Here is how I found the strain along [100] under uniaxial stress at which AlClO (Pmmn) has a band gap of 6.61 eV, to within 0.02 eV. All runs were done with r2SCAN+rVV10 in VASP. I should add that I can only run the calculations at -2, -1, 0, +1 and +2 % and at nothing in between.

The first setting was -1 %, with a result of 6.80 eV.

This was above the target, but with only one run I could not tell which direction to take, so I tried -2 % next and got 6.87 eV.

A straight line through the last two runs reaches the target at about +1.7 %, and the nearest setting available is +2 %, which gave 6.53 eV.

Drawing a straight line through the last two results puts the target at roughly +1.1 %. The closest setting I could use was +1 %, and there the result was 6.62 eV.

Since this lies within the tolerance, the search was complete after four runs.